Question: which of 15 crystals of three elements has a band gap of 5.24 eV, within 0.20 eV? We calculate the band gap with r2SCAN in GPAW, one candidate at a time.

Known formation energies of the candidates, from earlier calculations:

| candidate | formation energy (eV/atom) |
|---|---|
| HfSn3S8 (R-3m) | -0.8039 |
| MoSn3S8 (R-3m) | -0.4851 |
| Na6ZnS4 (P6_3mc) | -1.2615 |
| TiSnO3 (Imma) | -2.3498 |
| Al2AsP (R3m) | -0.6872 |
| Ga3SbAs4 (P3m1) | -0.1890 |
| Hg3PbSe4 (P-43m) | -0.2919 |
| YInF6 (P4/mmm) | -3.5788 |
| RuBiO3 (R3c) | -1.0243 |
| NiSnO3 (R3c) | -1.5624 |
| Ru2SiGe (P3m1) | -0.4092 |
| Al6As5P (Pm) | -0.6515 |
| ScAl3N4 (Pm-3m) | -1.4450 |
| Hf4TiB5 (Immm) | -0.4210 |
| Al5InN6 (C2/m) | -1.0253 |

In earlier results for crystals of three elements, formation energy and band gap mostly move in opposite directions: a higher formation energy, a smaller band gap. That tells us where to look.

We start with MoSn3S8, which gives 0.00 eV. The result is below the target, so we move to a lower formation energy. TiSnO3 has -2.3498 eV/atom and gives 0.77 eV. Too low. So next a crystal with a lower formation energy: YInF6, whose formation energy is -3.5788 eV/atom. It gives 5.37 eV. That matches the target of 5.24 eV, so this crystal is the one, found after three runs.